### The mean nearest-neighbour distance of crystals of four elements: a targeted search

This page records a search among 13 crystals of four elements for a mean nearest-neighbour distance of 2.36 Å (tolerance 0.03 Å). Each candidate was calculated individually with PBEsol as implemented in VASP.

The following table gives the previously known mean atomic mass for every candidate.

\begin{tabular}{lrr}
\hline
candidate & structure & mean atomic mass (u) \\
\hline
Hf6Al2CN & C2/m & 115.09 \\
Zn7CdTe2S6 & P3m1 & 63.60 \\
Al3SbAsP & Imm2 & 51.43 \\
CsRbPt3S4 & Fmm2 & 103.54 \\
Ga3In2BN6 & P3m1 & 44.47 \\
Ca2ZrHfTe6 & P2\_1/c & 111.55 \\
CaSnPbCl6 & P312 & 64.30 \\
CoCu3Pd4O8 & R-3m & 50.20 \\
TiZnCu2Se4 & I-4 & 69.53 \\
Zr4Nb2C3N3 & Pm & 52.40 \\
Li4Sn2SO5 & Cm & 31.44 \\
La4Se3SO2 & Pmc2\_1 & 85.66 \\
BaZrSn2O7 & Imma & 52.54 \\
\hline
\end{tabular}

Among crystals of four elements, a higher mean atomic mass has in earlier results mostly gone together with a larger mean nearest-neighbour distance, and the search makes use of this.

1. The first candidate is CaSnPbCl6, whose mean nearest-neighbour distance comes out as 2.77 Å.
2. As the result exceeds the target, the search moves to a lower mean atomic mass. The next candidate, Li4Sn2SO5 (31.44 u), yields 1.99 Å.
3. The last two results define a straight line. It reaches the target at a mean atomic mass of about 47.03 u. Among those left, Ga3In2BN6 is closest, at 44.47 u, and gives 1.88 Å.
4. With Ga3In2BN6, the result departed from the target despite the rule of thumb. Other factors besides the mean atomic mass evidently play a part, and the search goes on. The next candidate is Zn7CdTe2S6, selected for its higher mean atomic mass of 63.60 u, since the previous value was too low. Its result is 2.37 Å.

The result falls within the tolerance, so this crystal is the one that was looked for, and the search ends after four runs.